Among 14 films that contain potassium, I wanted to find one with an electron affinity of 0.9 eV, allowing 0.1 eV. Rather than calculating all of them, I computed the electron affinity with PBEsol in VASP 6.6.1 for one candidate after another. The following table summarises the band gap of each candidate, taken from calculations carried out earlier.

| candidate | crystal structure | film | band gap (eV) |
|---|---|---|---|
| KNaF2(11-20) | R-3m | 8.7 Å | 4.8 |
| KC(100) | Immm | 11.7 Å | 3.0 |
| KSbS2(001) | C2/c | 5.8 Å | 1.3 |
| KSn2AsBr2(11-20) | P-6m2 | 8.3 Å | 0.5 |
| K2BrCl(11-20) | R-3m | 9.0 Å | 4.1 |
| CsKBr2(11-20) | P-3m1 | 7.1 Å | 3.9 |
| KNa2H3S3(100) | – | 11 Å, K at the surface | 3.0 |
| K5Ba2Sb3(100) | I4/mmm | 11.6 Å | 0.3 |
| KLaC2O6(100) | Pmn2_1 | 10.2 Å | 3.6 |
| KGdO2(11-20) | R-3m | 3.5 Å | 2.0 |
| KMgBi(100) | P4/nmm | 9.7 Å | 0.5 |
| KAgTe(100) | P4/nmm | 7.1 Å | 1.1 |
| KBrO3(11-20) | R3m | 11.8 Å | 4.0 |
| KSeCN(010) | Pbcm | 13.4 Å | 3.6 |

To choose among the candidates, I rely on a trend seen in earlier results for films that contain potassium: where the band gap is larger, the electron affinity is mostly smaller. For KAgTe(100), the first candidate, I obtain 2.6 eV. Too high. The next choice is therefore K2BrCl(11-20), with a larger band gap of 4.1 eV. Its result is 1.6 eV. The result is above the target. Moving to a larger band gap, I took KNaF2(11-20), at 4.8 eV, which gives 1.0 eV. This crystal is the one sought, and three runs were enough to find it.